Finding the strain along [0001] under uniaxial stress that gives La2SO2 (P-3m1) the wanted uniaxial stress

This entry tracks the search for the strain along [0001] under uniaxial stress that brings the uniaxial stress of La2SO2 (P-3m1) to 1.539 GPa, within 0.300 GPa, using PBEsol calculations in VASP. The available runs cover -2.4, -1.2, +1.2 and +2.4 %, and nothing in between or beyond.

We start at -2.4 %, which gives -2.937 GPa.
The value so far is too low. Since more stretching needs more tensile stress, the next setting to try is +1.2 %, which gives 1.496 GPa.
This lands within the tolerance around the target of 1.539 GPa, so no further runs are needed.